## Finding the biaxial strain in the (11-20) plane that gives V5CN4 (R-3m) a chosen in-plane stress

Our question: at what biaxial strain in the (11-20) plane does the in-plane stress of V5CN4 (R-3m) reach 9.97 GPa, within 1.00 GPa? We answer it with PET-OMAD-S calculations in UPET 0.3.1. The answer must come from the settings we can actually run. Those are -2, -1, +1 and +2 %, and only those.

The first run is at −2 %. It gives −10.78 GPa. So far the value is too low. Since more stretching needs more tensile stress, the search moves to −1 %. That run gives −5.37 GPa. Fit a straight line to the last two points. The target falls at roughly +1.8 %. So we run at +2 %, the nearest setting. We get 9.69 GPa. This is within the tolerance, and the search ends. In total we made three runs.